GaAlP2 (P3m1): adjusting strain along [0001] under uniaxial stress to reach a wanted transverse strain

To see at which strain along [0001] under uniaxial stress GaAlP2 (P3m1) attains a transverse strain of -0.142 %, within 0.030 %, we run a sequence of calculations with PBE in Quantum ESPRESSO. The calculations are limited to a fixed set of settings, namely -1.6, -0.8, +0.8 and +1.6 %, and no values in between are available.

At +1.6 %, the starting point, the result is -0.251 %. The value so far is too low. Since a crystal that is stretched in one direction usually shrinks across it, the next setting should lie on the side this indicates, and so we take -0.8 %, which gives 0.238 %. From a linear estimate based on the last two runs, the target should lie near +1.07 %. The run at +0.8 %, as close as the settings allow, gives -0.126 %. The result is close enough to the target of -0.142 %, and no further runs are needed.